Finding a target maximum zone-centre phonon frequency without LO shift among crystals of three elements

The question is which of 10 crystals of three elements has a maximum zone-centre phonon frequency without LO shift of 1348.0 cm⁻¹, within 30.0 cm⁻¹. The maximum zone-centre phonon frequency without LO shift is calculated for one candidate at a time with PBE in VASP.

Known values of mean atomic mass for all candidates are given in the following table.

```
candidate  structure  mean atomic mass (u)
CdSnO3          C2/m                 55.82
GeSiC2        P6_3mc                 31.18
Li2AgF3     P6_3/mcm                 29.79
In5Sb4As       I-4m2                113.61
GaSbAs2          R3m                 85.33
Ru2SiAs      Heusler                 76.29
LiNO3           R-3c                 13.79
TiSiO4          R-3m                 23.32
Mg3Sn2O5        Immm                 39.03
GaInP2         P-4m2                 61.62
```

The candidates were chosen with the help of a trend seen in earlier results for crystals of three elements: where the mean atomic mass is higher, the maximum zone-centre phonon frequency without LO shift is mostly lower. A first calculation for GaInP2 yields 325.6 cm⁻¹. Since the value is too low, a lower mean atomic mass is looked for. LiNO3 (13.79 u) is chosen and gives 1367.0 cm⁻¹. This crystal matches the target of 1348.0 cm⁻¹ within the tolerance and is taken as the result of the search.